Searching films that contain germanium for a chosen ionisation energy

We have 9 films that contain germanium and want one with an ionisation energy of 4.43 eV, give or take 0.10 eV. Each candidate gets its own PBE calculation in GPAW 26.7.0.

The table below shows the mean nearest-neighbour distance of every candidate, taken from earlier calculations.

```
candidate	crystal structure	film	mean nearest-neighbour distance (Å)
ZrGeO4(001)	I4_1/a	5.3 Å	1.8565
Ge2N2O(010)	Cmc2_1	11.7 Å	1.8036
Ge5Te4S(010)	Cm	8.3 Å	2.6869
Ge2TeSe(10-10)	–	7 Å, Se at the surface	2.7678
SiGeN2O(010)	Cm	7.5 Å	1.7082
Ge2SiN4(010)	P2_1/m	6.1 Å	1.7458
GeTe(10-10)	–	7 Å, Te at the surface	2.8029
GeSnO4(100)	Cmmm	13.1 Å	1.9295
ZnGeN2(11-20)	P3m1	4.8 Å	1.8603
```

For films that contain germanium, earlier results link the two properties in opposite directions: where the mean nearest-neighbour distance is larger, the ionisation energy is mostly lower. That pattern steers the search.

For Ge2N2O(010), the first candidate, the calculation returns 6.63 eV. Since the value lies above the target, we choose Ge5Te4S(010) for its larger mean nearest-neighbour distance, 2.6869 Å. Its result is 4.82 eV. To bring the value down, we try GeTe(10-10), with a mean nearest-neighbour distance of 2.8029 Å, which is larger. It returns 4.37 eV. The result meets the target of 4.43 eV, so this crystal is the answer.